Finding the pressure at which ZrO2 (P4_2/nmc) reaches the wanted static permittivity

Goal: the pressure at which the static permittivity of ZrO2 (P4_2/nmc) reaches 47.15, within 0.90. Calculations with PBEsol in VASP 6.6.1 answer this. Calculations can be run at 0, 1.5, 3 and 6 GPa and at no other settings.

Starting at 0 GPa gives 49.98. Since the first run, at an extreme setting, came out too high, settings on only one side are left. Next: 3 GPa, giving 41.91. A linear estimate from the last two runs puts the target near 1.1 GPa. We run at 1.5 GPa, the closest available setting, and get 45.46. The search ends without a match. Between the neighbouring settings 0 GPa and 1.5 GPa the result crosses 47.15, but neither falls within tolerance. 1.5 GPa comes closest, with 45.46, and a straight line between the two gives about 0.9 GPa.